Which biaxial strain in the (0001) plane brings the band gap of BeO (wurtzite) to 6.553 eV, within 0.040 eV, was established by successive PBEsol calculations with FLEUR MaX-R8.1. All calculations start from geometries that had been relaxed with PBE. Calculations are available only at 0, +1.2, +2.4 and +3.6 %, so the search is confined to these settings.

The value obtained at 0 %, the starting point, is 7.277 eV. With the first run placed at one end of the range of settings and its result too high, the remaining candidates all lay on one side, and the following run, at +2.4 %, gave 6.789 eV.

According to a linear estimate from the last two runs, the target lies near +3.6 %. At +3.6 %, the nearest setting available, the calculation yields 6.557 eV. That result falls within the tolerance, which brought the search to an end.

All runs mentioned in the preceding account are summarized below in their original order.

<table>
<tr><th>strain (%)</th><th>band gap (eV)</th></tr>
<tr><td>0</td><td>7.277</td></tr>
<tr><td>2.4</td><td>6.789</td></tr>
<tr><td>3.6</td><td>6.557</td></tr>
</table>